### Finding the biaxial strain in the (10-10) plane at which Mg2Al3InO8 (R-3m) reaches a chosen mean nearest-neighbour distance

Calculations with PBEsol in VASP are used to find out which biaxial strain in the (10-10) plane brings the mean nearest-neighbour distance of Mg2Al3InO8 (R-3m) to 1.937 Å, to within 0.002 Å. It should be kept in mind that runs are possible only at -4.5, -3, -1.5 and 0 %.

The value at 0 %, the first setting tried, is 1.952 Å.

Because stretching a crystal usually moves its atoms apart, and the value at this point is too high, it makes sense to move to -1.5 %. This run gave 1.936 Å.

The result is within the tolerance, so the search is complete after two runs.

Interpolation between the runs gives about -1.41 % as the setting for exactly 1.937 Å.